Here we have 12 crystals of three elements. We want one whose minimum optical phonon frequency is 21.53 cm⁻¹, give or take 5.00 cm⁻¹. The runs use PET-OMAD-S in UPET, one candidate at a time. The volume per atom of every candidate is known from earlier calculations. Here they are.

<table>
<tr><th>candidate</th><th>structure</th><th>volume per atom (Å³)</th></tr>
<tr><td>Zn5Hg3S8</td><td>Pm</td><td>21.3</td></tr>
<tr><td>K2GeAs2</td><td>Ibam</td><td>30.3</td></tr>
<tr><td>ZrSO</td><td>P4/nmm</td><td>13.4</td></tr>
<tr><td>Sc5Al2N7</td><td>C2/m</td><td>10.4</td></tr>
<tr><td>Zr5MoN6</td><td>P-6m2</td><td>11.4</td></tr>
<tr><td>Nb6As5P</td><td>C2</td><td>16.9</td></tr>
<tr><td>SiSn2C5</td><td>R3m</td><td>12.2</td></tr>
<tr><td>HfTiGe2</td><td>Pmma</td><td>17.0</td></tr>
<tr><td>Zr3Sn3N8</td><td>R3</td><td>15.3</td></tr>
<tr><td>Ga4BiSb3</td><td>Amm2</td><td>29.3</td></tr>
<tr><td>HfNb3Si4</td><td>Pm</td><td>15.5</td></tr>
<tr><td>WSiGe</td><td>I4mm</td><td>14.1</td></tr>
</table>

Among crystals of three elements, a larger volume per atom mostly goes with a lower minimum optical phonon frequency. Earlier results show this. It guides our choice. The search begins with SiSn2C5, which gives 66.98 cm⁻¹. This is too high. So we pick a crystal with a larger volume per atom: HfTiGe2, with 17.0 Å³. It gives 45.20 cm⁻¹. Linear estimate puts the volume per atom at about 22.2 Å³, so Zn5Hg3S8 (21.3 Å³) is next. It gives 19.87 cm⁻¹. This crystal meets the target of 21.53 cm⁻¹. The search ends after three runs.